Picking a crystal by mean nearest-neighbour distance from crystals of space group Imm2

Target: a mean nearest-neighbour distance of 2.49 Å (tolerance 0.02 Å) among 10 crystals of space group Imm2. I run PET-OMat-S in UPET 0.3.1 on one candidate after another.

For all candidates the mean atomic mass is known beforehand, as listed here:

```
candidate,mean atomic mass (u)
Sr2Ca2Bi2O,98
Zn3Cd2TeS4,68
AlGa2P2N,40
Cd2HgTe3,135
Ca2MgCdPd,65
NaLiAu2Ge2,95
GaInBP3,48
Cd3Te2Se,112
GaInBAs3,70
Cd2PbSe2S,104
```

Earlier results for crystals of space group Imm2 show that those with a higher mean atomic mass mostly have a larger mean nearest-neighbour distance. I use this to choose the next candidate. The first crystal I calculate is Ca2MgCdPd, with a mean nearest-neighbour distance of 2.94 Å. Too high. I switch to a lower mean atomic mass, choosing AlGa2P2N at 40 u: 2.18 Å. Linear estimate: a mean atomic mass of about 50 u. Among the remaining crystals GaInBP3 comes closest at 48 u. It gives 2.25 Å. No match found. I made three runs in total. The data so far and the search rule suggest the crystal should have a mean atomic mass from 48 u to 65 u, but every candidate left untried falls outside that range. The closest was GaInBP3 (2.25 Å).